Finding the pressure that gives Lu2Ge2O5 (P-3m1) a set minimum direct gap

The task was to find the pressure that brought the minimum direct gap of Lu2Ge2O5 (P-3m1) to 0.93 eV, within 0.01 eV. Calculations were done with PBE in VASP. Runs were possible only at 0, 2, 4 and 8 GPa.

The search began at 0 GPa, with a result of 1.04 eV.

With the first run at one end of the range and its value too high, the remaining settings all lay on one side. We ran 4 GPa next and obtained 0.87 eV.

Following a straight line through the previous two runs to about 2.6 GPa, we ran at the nearest setting, 2 GPa, and obtained 0.93 eV.

That result lay close enough to the target of 0.93 eV, so no further runs were made.

The runs are listed below in the order in which they were done.

```
pressure (GPa)	minimum direct gap (eV)
0	1.04
4	0.87
2	0.93
```